At what biaxial strain in the (001) plane does TiTaW6 (Pmmm) reach a volume per atom of 15.704 Å³, within 0.020 Å³? To find out, I run calculations with PBEsol in GPAW. For reference, the settings that can be run are -0.8, 0, +0.8 and +1.6 %. Values in between cannot be computed directly.

At 0 % the result is 15.834 Å³.

So far the result is too high. It is known that stretching a crystal usually gives it more volume. That points to -0.8 % as the next setting, and it gives 15.701 Å³. The result is within the tolerance, so no further runs are needed. The search took two runs in total.